Here we look for a crystal with a band gap of 2.1 eV, within 0.1 eV, among 11 crystals that contain magnesium. One candidate at a time is calculated with PBEsol using VASP.

Before we start, let's look at the mean nearest-neighbour distance of each candidate, as found in earlier calculations.

```
candidate    structure  mean nearest-neighbour distance (Å)
MgPbSeS           P3m1                               2.5745
MgInAu2Sn        P-6m2                               2.7551
Mg4Sc             I4/m                               3.0763
YMg              P-6m2                               3.3034
Mg11Co2          I-43m                               2.7912
CaMgAsCl          Pmm2                               2.6380
MgGa2O4           Imma                               1.9123
MgO2              Pa-3                               1.6859
MgZn2Cd3O6          C2                               2.0352
Mg2Zn2CdTe5      I-4m2                               2.7037
MgAl2SnO6          R32                               1.9112
```

Here a trend helps: among crystals that contain magnesium, a larger mean nearest-neighbour distance mostly goes with a smaller band gap, according to earlier results. This guides which candidate to try next.

We begin with Mg11Co2. Its calculated band gap is 0.0 eV.

This is too low, so a crystal with a smaller mean nearest-neighbour distance is taken next: MgGa2O4, with 1.9123 Å. It gives 2.6 eV.

Next, we draw a straight line through the last two results. It meets the target near a mean nearest-neighbour distance of 2.0813 Å, so we take MgZn2Cd3O6, the closest remaining candidate at 2.0352 Å, and get 0.3 eV.

After three runs, it is time to take stock. The rule behind the search, together with the results we have, places the wanted mean nearest-neighbour distance between 1.9123 Å and 2.0352 Å. No candidate that is still untried lies in that range. Of everything computed, MgGa2O4 came nearest, at 2.6 eV.